At what pressure does the minimum direct gap of RbF (rock salt) come to 7.96 eV, within 0.02 eV? Calculations with HSE06@PBE in GPAW provide the answer. All structures had first been relaxed using PBEsol. Only a fixed set of settings could be run, namely 0, 1, 2 and 3 GPa.

I began at 2 GPa, which gave 8.28 eV.

The result lay above the target, and with only one run the direction was unclear. A run at 0 GPa gave 7.96 eV.

Since this value lies within the tolerance, no further runs were needed, and the search took two runs in total.